Which of these 13 crystals that contain magnesium has a transverse speed of sound of 2.569 km/s, to within 0.060 km/s? To find out, we calculate the transverse speed of sound for one candidate at a time, using PET-MAD-S 1.6 in UPET. We already know the mean atomic mass of every candidate. It is shown in the table below.

```
candidate,structure,mean atomic mass (u)
CsKMg2F6,Fm-3m,33
Na2Mg2SbAs,Pmma,49
MgSnTeSe,P4/mmm,87
MgZnSeS,P3m1,50
Mg2Hg2TeSe3,Cm,102
MgZn3HgSe5,R3m,82
YMgAg,P6_3/mmc,74
MgZnCd2S4,P3m1,55
YMg2,P6/mmm,46
RbMgF3,cubic perovskite,33
Mg3GaP,Pm-3m,35
MgZn5Te5S,P3m1,85
Mg3Al2S6,Pnnm,29
```

Earlier results for crystals that contain magnesium show that those with a higher mean atomic mass mostly have a lower transverse speed of sound. We can use this to guide our choice among the candidates.

Our first choice is MgZnCd2S4, and the calculation gives 2.223 km/s. Since the value is too low, a crystal with a lower mean atomic mass is chosen next. This is YMg2, with 46 u, and it gives 2.810 km/s. If we draw a straight line through the last two results, it reaches the target at a mean atomic mass of roughly 50 u. The closest remaining candidate is MgZnSeS (50 u), which gives 2.570 km/s. This matches the target of 2.569 km/s, so this crystal is the one we were looking for. The search took three runs.